This search looks for the biaxial strain in the (100) plane that gives Si3Ge (P-4m2) a maximum zone-centre phonon frequency without LO shift of 485.7 cm⁻¹, within 2.0 cm⁻¹. All runs use PBEsol in VASP 6.6.1. Calculations can be done for -3, -1.5, 0, +1.5 and +3 % and for no other settings.

The search starts at +3 %, which gives 469.3 cm⁻¹. Run one was at an extreme setting. The value was below the target. Only one direction is left to search. 0 % was tried next. Result: 485.9 cm⁻¹. This is within the tolerance. The search ends here. Between the runs, interpolation gives about +0.04 % for exactly 485.7 cm⁻¹.